## Finding the biaxial strain in the (10-10) plane that gives Mg (hcp) a chosen density

At which biaxial strain in the (10-10) plane does the density of Mg (hcp) come to 1.77 g/cm³, within 0.01 g/cm³? We determine this with PET-OMAD-S in UPET. Calculations are possible at 0, +1.5, +3 and +4.5 % and at no intermediate or further settings.

The search begins at +3 %, where the result is 1.73 g/cm³. The value so far is too low. Since stretching a crystal usually lowers its density, the next run moves to 0 %, which gives 1.80 g/cm³. A straight line through the two latest results crosses the target near +1.3 %. We therefore calculate at +1.5 %, the nearest setting, and get 1.77 g/cm³. The value falls within the tolerance, and the search concludes here.